At which biaxial strain in the (001) plane does the strain normal to the plane of ZrO2 (P4_2/nmc) come to 0.7 %, to within 0.1 %? This is answered here by PBE calculations using the unnamed plane-wave code. Runs are limited to the following settings: -3, -1.5, +1.5 and +3 %.

The initial run is carried out at -3 % and gives 1.6 %. A value that is too high has been obtained up to this point. Given that a crystal that is stretched in a plane usually gets thinner across it, the next run is made at +1.5 %. The result is -0.6 %. From a straight line through the two latest points, the target is expected at about -1.2 %. A run at -1.5 %, the nearest possible setting, gives 0.7 %. Agreement with the target within the tolerance is reached, and the search is closed, three runs having been made.